**Required share of O replaced by S for a given longitudinal speed of sound of MgZn4O5 (Imm2)**

Goal: find the share of O replaced by S that brings the longitudinal speed of sound of MgZn4O5 (Imm2) to 5.78 km/s within 0.03 km/s, using PBEsol calculations in the unnamed plane-wave code. I can run the calculation at 0, 40, 60, 80 and 100 % and at no other setting.

A first calculation at 60 % yields 5.68 km/s. This is below the target, but one run alone does not show the trend. The second run, at 100 %, gives 5.52 km/s. A straight line through the last two runs reaches the target at about 35 %. The nearest available setting is 40 %, which gives 5.77 km/s. 40 % meets the target with 5.77 km/s, so the search ends after three runs.